## Search among crystals that contain aluminium for a given Young's modulus

The question is which of 9 crystals that contain aluminium reaches a Young's modulus of 115.07 GPa, within 3.00 GPa. Candidates are calculated one after another using PET-MAD-S 1.6 in UPET 0.3.1.

From earlier calculations, formation energy for each candidate is as follows.

```
candidate            formation energy (eV/atom)
AlGa5As3P2N (Pm)                         −0.387
NbAl5 (P6_322)                           −0.242
K3NaAl2In2 (P-4m2)                        0.020
AlCuAg (P3m1)                             0.006
AlCdS2F (P4/mmm)                         −1.478
NaZrAl4 (Pm)                             −0.033
Al3In3Sb4As2 (P3m1)                      −0.304
Al3GaSb2As2 (Pmm2)                       −0.379
Hf3TiAl2C2 (P-3m1)                       −0.786
```

Guide for the choice: in earlier results for crystals that contain aluminium, formation energy and Young's modulus mostly move in opposite directions, a higher formation energy with a lower Young's modulus.

First candidate: NaZrAl4, with a Young's modulus of 63.32 GPa.

That is below the target, so the next candidate should have a lower formation energy: Al3GaSb2As2, whose formation energy is −0.379 eV/atom. It gives 83.92 GPa.

The last two results give a linear estimate of about −0.902 eV/atom for the formation energy. Among the remaining crystals Hf3TiAl2C2 is closest, at −0.786 eV/atom. It gives 264.33 GPa.

A linear estimate from the last two results points to a formation energy near −0.449 eV/atom. The closest remaining candidate is AlGa5As3P2N, at −0.387 eV/atom, which gives 115.66 GPa.

Close enough to 115.07 GPa, so this crystal is the one looked for.